### Progress on adjusting biaxial strain in the (001) plane to bring the minimum direct gap of Al2GeSe (I-42d) to a target value

At which biaxial strain in the (001) plane does Al2GeSe (I-42d) reach a minimum direct gap of 1.25 eV, within 0.01 eV? We settle this with PBEsol calculations done in the unnamed code. We can run the calculation at 0, +1, +2 and +3 %, but not at settings between these values.

The search begins at 0 %, with a result of 1.30 eV. The first run already used the setting at the end of the range, and its value came out too high. Only settings on one side remain, so the next run used +1 %, which gave 1.25 eV. This lies close enough to the target value of 1.25 eV, so no further runs are needed.